Which of the crystals of space group P4/mbm has the wanted mean nearest-neighbour distance?

I have 13 crystals of space group P4/mbm to choose from and want one with a mean nearest-neighbour distance of 2.534 Å, within 0.060 Å. The mean nearest-neighbour distance is calculated with PET-OMat-S in UPET, candidate by candidate.

The following list shows the mean atomic mass of all candidates, which is available before the search begins.

```
candidate  mean atomic mass (u)
Ta2CrB2                      87
CsSnI3                      126
Ti2RuSi2                     51
Pr2SnPb2                    163
Lu2Pd2Si                    118
Mn2Al5                       35
YB4                          26
CsGeI3                      117
Y2MgGe2                      69
CsPbI3                      144
Mn2Ga5                       65
MoTeO6                       40
Nb2CrB2                      52
```

I choose the next candidate using a trend from earlier results: in crystals of space group P4/mbm, a higher mean atomic mass mostly comes with a larger mean nearest-neighbour distance.

For CsPbI3, the first crystal I calculate, the result is 3.383 Å.

To bring the value down, I go to a crystal with a lower mean atomic mass: Y2MgGe2 (69 u). It gives 2.772 Å.

From the last two results, a straight line suggests a mean atomic mass near 40 u. I take MoTeO6, the nearest of those left at 40 u, and obtain 1.915 Å.

If I draw a straight line through the last two results, the target falls at a mean atomic mass of about 61 u. The closest remaining candidate is Mn2Ga5, at 65 u, and it yields 2.626 Å.

A straight line through the last two results puts the target at a mean atomic mass of about 62 u. Of the crystals left, Nb2CrB2 comes nearest, with 52 u, and it gives 2.188 Å.

The search ends without a match. The rule that guided it, together with the results so far, places the wanted mean atomic mass between 52 u and 65 u, and I have no untried candidate in that interval. Of the crystals I computed, Mn2Ga5 came closest at 2.626 Å.